Our task is to find a crystal. It should have a band gap of 0.47 eV, within 0.10 eV. The candidates are 11 crystals of space group I-42m, and we calculate them one by one with PBE in CP2K 2026.2.

Earlier calculations give the volume per atom of each candidate. The table below lists these values.

| candidate | volume per atom (Å³) |
|---|---|
| CdCu2SnSe4 | 25.846 |
| Zr2HfSnO8 | 11.635 |
| La2MoO6 | 16.968 |
| Cu2ZnSnSe4 | 24.342 |
| ScZn2CuS4 | 20.794 |
| Li2ZnSnS4 | 21.808 |
| ZrZnCu2Se4 | 23.996 |
| CdCu2PbTe4 | 32.563 |
| Na3NbO8 | 13.197 |
| Zr3HfO8 | 11.414 |
| InAgSn2O6 | 13.149 |

Earlier work on crystals of space group I-42m gives us a hint. If the volume per atom is larger, the band gap is mostly smaller. We follow this hint when choosing.

1. Let us begin with Zr2HfSnO8. Its band gap is 3.57 eV.
2. The result is above what we want. We turn to Cu2ZnSnSe4, which has a larger volume per atom of 24.342 Å³. Its calculation gives 0.00 eV.
3. A linear estimate from the last two results places the target near a volume per atom of 22.669 Å³. The closest remaining candidate is Li2ZnSnS4, at 21.808 Å³, giving 1.68 eV.
4. A straight line through the last two results puts the target at a volume per atom of about 23.633 Å³. Of the remaining candidates, ZrZnCu2Se4 comes nearest (23.996 Å³), and it gives 0.72 eV.

This search ends without finding the wanted crystal. The results so far narrow the volume per atom down to a range. The search rule narrows it in the same way. That range runs from 23.996 Å³ to 24.342 Å³. No untried candidate has a volume per atom inside it. The closest we came was ZrZnCu2Se4, at 0.72 eV.